Electron affinity among films with (110) faces

Among 11 films with (110) faces, one with an electron affinity of 1.3 eV, within 0.1 eV, was sought. Candidates were calculated one after another with LDA, using GPAW. Before these calculations, all structures had been relaxed with r2SCAN. Values of band gap from earlier calculations were available for all candidates and are given below.

```
candidate     crystal structure                     film  band gap (eV)
AlAs(110)                     –  12 Å, As at the surface           1.02
Al3As2P(110)                  –   12 Å, P at the surface           1.01
HgSe(110)           zinc blende                    8.7 Å           0.54
InAs(110)           zinc blende                   17.2 Å           0.33
Pb2TeSe(110)               P4mm                    9.5 Å           0.56
HfO2(110)              I4_1/amd                    8.4 Å           3.79
CuInS2(110)               I-42d                    7.8 Å           0.68
CuI(110)            zinc blende                   19.0 Å           1.27
RbNaF2(110)              P4/mmm                   13.2 Å           4.52
SiGe(110)           zinc blende         15.9 Å, H-capped           0.88
C(110)                  diamond          3.8 Å, H-capped           2.79
```

Earlier results for films with (110) faces showed that those with a larger band gap mostly had a smaller electron affinity, and this guided the choice of candidates. The first candidate was CuInS2(110), whose electron affinity came out as 4.7 eV. Too high. The search moved to a larger band gap and chose RbNaF2(110), at 4.52 eV, which gave 1.3 eV. The crystal therefore met the requirement, and the search stopped here.